## CaHBr (P4/nmm): the biaxial strain in the (001) plane required for a given mean nearest-neighbour distance

The biaxial strain in the (001) plane at which the mean nearest-neighbour distance of CaHBr (P4/nmm) reaches 2.532 Å, within 0.002 Å, was determined by calculations with PBE+D3(BJ) in the unnamed code. No runs can be made at settings other than -1, 0, +1 and +2 %.

The search was started at -1 %, where 2.521 Å was obtained.

It is known that stretching a crystal usually moves its atoms apart. With the current value too low, the search was therefore moved to 0 %, where 2.532 Å was found. This lies within the tolerance, and the search was stopped after two runs.